Which biaxial strain in the (010) plane gives AlGaIn2N4 (Pm) a volume per atom of 13.53 Å³, within 0.04 Å³? Runs with PBE in the unnamed plane-wave code are used to find it. Runs are available only at 0, +1, +2 and +3 %.

The search starts at 0 %. The result is 13.43 Å³. The last result was too low. The next setting was chosen on the side indicated by a known effect. That effect is that stretching a crystal usually gives it more volume. With +2 %, the value is 13.80 Å³. The last two runs, joined by a straight line, point to about +0.5 %. The next run is at +1 %, the nearest setting. It gives 13.61 Å³. No available setting reaches 13.53 Å³ within the tolerance. The bracketing neighbours are 0 % and +1 %. The closest result is 13.61 Å³, from +1 %. A straight line through both results crosses the target at roughly +0.6 %.